Screening crystals of three elements by density

We searched 12 crystals of three elements for a density of 3.04 g/cm³ within 0.20 g/cm³, running PBE+D3(BJ) in GPAW on one candidate at a time.

Below is the mean atomic mass of each candidate, which was known before the search.

| candidate | mean atomic mass (u) |
|---|---|
| Ta2SnS6 (C2/m) | 74.77 |
| Al2GaAs3 (P3m1) | 58.08 |
| SiSnSe4 (P-3m1) | 77.11 |
| GaTeCl (Pnnm) | 77.59 |
| ZrSiSe (P4/nmm) | 66.09 |
| LiGaCl4 (C2/m) | 36.41 |
| ZrHfSe6 (Pm) | 92.94 |
| Pd3TeSe5 (P3m1) | 93.52 |
| WMoS4 (P-3m1) | 68.01 |
| Al2AsP (Pmn2_1) | 39.96 |
| Al3SbAs2 (Imm2) | 58.76 |
| Bi2Se2O (P4/nmm) | 118.38 |

We relied on a trend seen earlier for crystals of three elements, where those with a higher mean atomic mass mostly also had a higher density.

We started with WMoS4, which gave 6.52 g/cm³. Too high: the next choice was LiGaCl4, whose mean atomic mass was lower at 36.41 u. The result was 2.90 g/cm³. This was the crystal the search had been looking for, found after two runs.